For SnO2 (Pbcn), we look for the share of O replaced by F that brings the lattice parameter a to 4.733 Å, allowing a deviation of 0.004 Å, and we do so by running r2SCAN calculations in the unnamed code. Here the choice is limited: a run can be performed at 0, 3.12, 6.25 and 12.5 %, and at no other setting.

At 12.5 %, the first calculation gives a value of 4.817 Å. A value that is too high at an end of the range tells us which way to go, since settings exist on one side only. The next step is 3.12 %, and this run gives 4.754 Å. The direction was right and the step too short, so we continue to 0 % and find 4.732 Å. That falls within the tolerance, so no further runs are needed, and the search is complete after three runs. To reach exactly 4.733 Å, interpolation between the runs indicates a setting of about 0.14 %.